Which biaxial strain in the (001) plane gives SnF4 (I4/mmm) a strain normal to the plane of −0.404 %, within 0.040 %? Calculations with LDA in CP2K will tell us. Here the choice is fixed in advance: a run is possible at -1.6, -0.8, +0.8 and +1.6 % and at no other setting.

At −1.6 %, the first calculation comes out at 0.325 %. With the value too high, and given that a crystal that is stretched in a plane usually gets thinner across it, the next setting to try is +0.8 %. It gives −0.185 %. From a linear estimate based on the last two runs, the target should be near +1.83 %, so the next run is at +1.6 %, the nearest available, giving −0.389 %. That is within the tolerance, so we stop.

All the runs just described are collected below, in the order they were carried out.

\begin{tabular}{lr}
\hline
strain (\%) & normal strain (\%) \\
\hline
-1.6 & 0.325 \\
0.8 & -0.185 \\
1.6 & -0.389 \\
\hline
\end{tabular}